**On the biaxial strain in the (10-10) plane required for a prescribed maximum zone-centre phonon frequency without LO shift of Ta2NbN3 (R32)**

The target is a maximum zone-centre phonon frequency without LO shift of 606 cm⁻¹ for Ta2NbN3 (R32), within 2 cm⁻¹. The corresponding biaxial strain in the (10-10) plane is located by a sequence of LDA calculations in VASP. The available runs are restricted to -1.6, -0.8, 0, +0.8 and +1.6 %, and no intermediate settings can be computed.

Starting at 0 %, the calculation returns 592 cm⁻¹. This is below the target. To establish which way the value changes, a second run is made at +0.8 %, with the result 584 cm⁻¹.

From a linear estimate based on the last two runs, the target lies at about -1.40 %. The next run is therefore made at -1.6 %, the nearest available setting, and gives 614 cm⁻¹. The straight line through the two most recent results meets the target at roughly -0.96 %. At -0.8 %, the nearest setting that can be used, the calculation gives 602 cm⁻¹. Neither -1.6 % nor -0.8 % gives a result within the tolerance, although they are neighbouring settings and the target, 606 cm⁻¹, lies between their results. The closest result is 602 cm⁻¹, for -0.8 %. A linear estimate places the target at about -1.07 %.

For reference, the runs described above are tabulated below in the sequence in which they were carried out.

```
strain (%),"max. phonon at Γ, no LO shift (cm⁻¹)"
0,592
0.8,584
-1.6,614
-0.8,602
```